SiC (wurtzite): finding the thickness of a hydrogen-capped film with (11-20) faces that gives a chosen band gap

This section determines the thickness of a hydrogen-capped film with (11-20) faces at which SiC (wurtzite) attains a band gap of 2.8 eV, with a tolerance of 0.1 eV. All runs use WC in SIESTA. The calculations start from structures relaxed with another method, PBE. The available runs are limited to 4.6, 6.2, 7.7 and 9.3 Å.

At 7.7 Å, the calculation yields 3.0 eV.

The first result is too high. A second run at 9.3 Å is needed to see the trend, and it gives 2.8 eV.

With this result the target is met within the tolerance. In total the search took two runs.